# Tuning the refractive index of Mg4SiSnO8 (F-43m) by share of Mg replaced by Zn

I look for the share of Mg replaced by Zn that gives Mg4SiSnO8 (F-43m) a refractive index of 1.966, within 0.010. Method: r2SCAN, run in the unnamed plane-wave code. I have no settings other than 0, 25, 50, 75 and 100 % to work with.

Starting point 0 %. Result: 1.779. Since the first run sat at an extreme setting and gave too low a value, only one direction is left to search. The next run used 25 %. It gave 1.843. A straight line through the last two runs reaches the target at about 73 %. The nearest setting available is 75 %, which gives 1.964. This is close enough to 1.966. The search ends after three runs.